Finding the biaxial strain in the (0001) plane that gives HfSnS4 (P-3m1) a target mean nearest-neighbour distance

This workflow looks for the biaxial strain in the (0001) plane that brings the mean nearest-neighbour distance of HfSnS4 (P-3m1) to 2.580 Å, with a tolerance of 0.002 Å. The calculations use PET-OMat-S+D3(BJ) in UPET. No run can be made at settings other than -1.2, 0, +1.2 and +2.4 %.

Starting at 0 %, the calculation returns 2.558 Å. A result that is too low can be corrected with a known relation, namely that stretching a crystal usually moves its atoms apart. Following it, the search continues at +1.2 %, which gives 2.569 Å. A linear estimate from the last two results places the target near +2.4 %. The next run is therefore at +2.4 %, the closest setting available, and it gives 2.580 Å. With this result inside the tolerance, the workflow stops, having used three runs in total.